This entry searches 12 films with (010) faces for an ionisation energy of 5.753 eV within 0.080 eV. Each candidate is calculated in turn with PBE in VASP 6.6.1. The geometries were relaxed with r2SCAN prior to these calculations. Earlier calculations give the band gap of each candidate, listed below.

```
candidate          crystal structure              film  band gap (eV)
AlGa3As2P2(010)                   Cm             9.8 Å           0.91
NbVO5(010)                        Cm             9.2 Å           1.69
Si5Sn(010)                      Imm2  11.9 Å, H-capped           0.62
Tl3AsSe2S(010)                    Cm            14.4 Å           1.10
Sc4AlGaN6(010)                  C2/m            13.8 Å           0.64
AlGaAsP(010)                      Cm             5.9 Å           0.45
Al2GaAs3(010)                   Imm2            12.1 Å           1.07
ZrHfO4(010)                     Pmmn             7.1 Å           3.55
Ga3In3Sb2As4(010)                 Cm            19.2 Å           0.27
Nb2O5(010)                      Pmmn            19.3 Å           1.24
Ta2O5(010)                      Pmmn             6.5 Å           1.96
NaNO2(010)                      Imm2             8.1 Å           1.78
```

The candidates are films with (010) faces. Earlier results for films with (010) faces indicate that a larger band gap mostly comes with a higher ionisation energy, and this guides which candidate is tried. First candidate: NbVO5(010), giving 6.678 eV. Too high: the search moves to a smaller band gap, choosing AlGa3As2P2(010) (0.91 eV). The result is 5.204 eV. The last two results, joined by a straight line, point to a band gap of about 1.20 eV. Of the remaining crystals, Nb2O5(010) (1.24 eV) is nearest, with 5.791 eV. This matches the target of 5.753 eV within the tolerance, so the crystal is the one looked for.